This entry records the search for the strain along [0001] under uniaxial stress at which the volume per atom of MgZn2O3 (P3m1) reaches 11.594 Å³, within 0.006 Å³. Each run is a PBE+U calculation performed in VASP. Calculations are available only at the following settings: 0, +0.5, +1 and +1.5 %.

At +1 %, the initial calculation yields 11.613 Å³. So far the result is too high. It is known that stretching a crystal usually gives it more volume. The search therefore moves to +0.5 %, which yields 11.581 Å³. The target of 11.594 Å³ is not reached within the tolerance at any available setting. It falls between the values obtained at +0.5 % and +1 %, which are neighbours in the list of settings. The setting +0.5 % gives the nearest value, 11.581 Å³, and linear interpolation suggests about +0.70 % for the target.